Here the question is which of 16 crystals that contain selenium has a band gap of 0.77 eV, within 0.06 eV. To answer it, I calculate the band gap with r2SCAN+D3(BJ) in GPAW, one crystal at a time. Before these calculations, I relaxed the crystal structures with PBE+D3(BJ). I do not need to calculate the mean atomic mass. It is known for all candidates and listed here.

| candidate | structure | mean atomic mass (u) |
|---|---|---|
| GaInTeSe | P-6m2 | 98 |
| SbSeBr | Pnma | 94 |
| Cu2TeSe2S2 | Fmm2 | 68 |
| Ga2SeS | P-3m1 | 63 |
| Sb2TeSe2 | R3m | 106 |
| Mg2SiSe6S | R3 | 58 |
| Al4Te2SeS | P3m1 | 59 |
| Ga2In4Se3S3 | Cm | 78 |
| GaInSe2 | Cm | 86 |
| GaIn3Se4 | P3m1 | 91 |
| Bi6Te5Se | P3m1 | 164 |
| Bi2TeSe2 | R-3m | 141 |
| Al2In4Se3S3 | Cm | 71 |
| Ga4In4Se5S3 | P3m1 | 77 |
| In4SeS3 | P3m1 | 79 |
| GeSn2Se6 | C2/m | 87 |

I choose the next candidate using a trend from earlier results: in crystals that contain selenium, a higher mean atomic mass mostly comes with a smaller band gap.

My first calculation is for GaInSe2, and it gives 0.91 eV.

Too high, so the next candidate should have a higher mean atomic mass. I pick GaIn3Se4, with 91 u, which gives 0.73 eV.

This crystal meets the requirement, so no further candidates need to be checked.